**Selection of crystals of three elements by bulk modulus**

Starting from 14 crystals of three elements, candidates were calculated one by one with PBEsol in the unnamed code to find one with a bulk modulus of 227.3 GPa, within 10.0 GPa.

For each candidate, the volume per atom from earlier calculations is given here.

| candidate | volume per atom (Å³) |
|---|---|
| Ca2GeO4 (P2_1/c) | 14.128 |
| TiGeO3 (cubic perovskite) | 11.303 |
| CoNiRu2 (Pmmm) | 11.870 |
| B6AsN5 (P31m) | 7.000 |
| Ga6PN5 (Cm) | 13.036 |
| HfTaSi (Fmmm) | 16.799 |
| TiTa2N3 (Amm2) | 10.286 |
| CdAsP (I2_12_12_1) | 23.044 |
| Ge2As2O (Cmc2_1) | 20.972 |
| SrMnF6 (Fm-3m) | 18.449 |
| NiPdSi (Amm2) | 12.517 |
| NaMnP (P4/nmm) | 16.090 |
| TaNb2C3 (R32) | 11.333 |
| Ta2CuW (P4/mmm) | 15.653 |

In earlier results for crystals of three elements, those with a larger volume per atom mostly had a lower bulk modulus, and this trend guided the search. The search started from HfTaSi, which gave 185.2 GPa. The result was below the target, and the next candidate was chosen with a smaller volume per atom. This was Ta2CuW (15.653 Å³), which gave 224.7 GPa. The search ended here, since this crystal was the one being looked for.